The lattice parameter b of WMoO6 (Imma) was to be brought to 7.4296 Å, within 0.0030 Å, by choosing the pressure. Each run used PBEsol in GPAW. Runs were possible only at 0, 2, 4 and 6 GPa.

The search started at 0 GPa, which gave 7.4706 Å. The value so far was too high. Since pressure usually shortens the lattice parameters, the next run used 4 GPa, which gave 7.4316 Å. The tolerance was met at this point, and the search for 7.4296 Å was complete.